To find the biaxial strain in the (001) plane at which the density of GeSiC2 (P-4m2) comes to 4.69 g/cm³ within 0.01 g/cm³, we ran SevenNet-0+D3(BJ) calculations in SevenNet. The possible settings were -2.25, -1.5, -0.75 and 0 %, and runs were restricted to these.

A first run was made at 0 % and gave 4.65 g/cm³. Because stretching a crystal usually lowers its density and the last result was too low, the next setting followed directly: -1.5 %. Its run gave 4.72 g/cm³. A linear estimate from the last two runs gave about -0.86 %. At -0.75 %, the nearest available setting, the result was 4.69 g/cm³. This was close enough to 4.69 g/cm³, which ended the search after three runs.